# Finding the pressure at which ZnCdSe2 (P-4m2) reaches a wanted mean nearest-neighbour distance

Using UPET with PET-OMat-S, we search for the pressure at which the mean nearest-neighbour distance of ZnCdSe2 (P-4m2) equals 2.501 Å, allowing 0.005 Å. Runs can be performed at 0, 2, 4 and 6 GPa, but not at any intermediate setting.

The first calculation, at 0 GPa, yields 2.548 Å.

Given that pressure usually brings the atoms closer together, we step from a result that is too high to 4 GPa. There we find 2.489 Å.

The results at 0 GPa and 4 GPa bracket the target. At 2 GPa, between the two, we obtain 2.516 Å.

No available setting meets the tolerance. The neighbours 2 GPa and 4 GPa bracket the target of 2.501 Å, and 4 GPa comes closest at 2.489 Å. Linear interpolation puts the target near 3.1 GPa.